Screening crystals that contain lithium for a target longitudinal speed of sound

Question: which of 14 crystals that contain lithium has a longitudinal speed of sound of 6.345 km/s, within 0.100 km/s? The longitudinal speed of sound is calculated with AM05 in SIESTA, one candidate at a time.

Each candidate's mean atomic mass is known beforehand and listed below.

| candidate | structure | mean atomic mass (u) |
|---|---|---|
| Na3Li2Cl5 | C2/m | 26 |
| LiAg7 | Fm-3m | 95 |
| LiBiCl6 | R-3 | 54 |
| LiAlSn | half-Heusler | 51 |
| NaLiHgTe2 | P-4m2 | 97 |
| LiAlSi | half-Heusler | 21 |
| LiNbO3 | R3c | 30 |
| CsLiWO4 | F-43m | 55 |
| LiLaCdSb2 | Pmmm | 100 |
| CsLiMoO4 | F-43m | 43 |
| LiGa | Fd-3m | 38 |
| Li2TaSbO6 | R-3 | 41 |
| Li2TaNbO6 | R3 | 38 |
| LiBiF6 | R-3 | 41 |

Earlier results for crystals that contain lithium show that a higher mean atomic mass mostly goes with a lower longitudinal speed of sound, which guides the choice.

First candidate: NaLiHgTe2, with a longitudinal speed of sound of 2.981 km/s.

Since the result falls short of the target, the next candidate is chosen with a lower mean atomic mass. This is CsLiMoO4, with a mean atomic mass of 43 u, and its calculation yields 3.796 km/s.

To go up, the next choice is LiAlSi, whose mean atomic mass of 21 u is lower. It gives 8.428 km/s.

Linear estimate: a mean atomic mass of about 31 u. Nearest remaining candidate LiNbO3 (30 u), result 6.415 km/s.

The result meets the target of 6.345 km/s, which ends the search with this crystal.